At which biaxial strain in the (001) plane does the density of Hf4CN3 (Pm-3m) reach 13.913 g/cm³, within 0.020 g/cm³? To answer this I ran calculations with PBEsol in GPAW 26.7.0. The calculations can only be carried out at -1, -0.5, 0, +0.5 and +1 %, so the answer is limited to these settings.

The first run, at +0.5 %, gave 13.567 g/cm³.

It is known that stretching a crystal usually lowers its density. As the value was too low, the next run used -0.5 %, and the result was 13.788 g/cm³.

A linear estimate based on the last two runs gives about -1.07 %, so I took the nearest available setting, -1 %. It gave 13.901 g/cm³.

As this is within the tolerance, no further runs were needed. The search took three runs in total.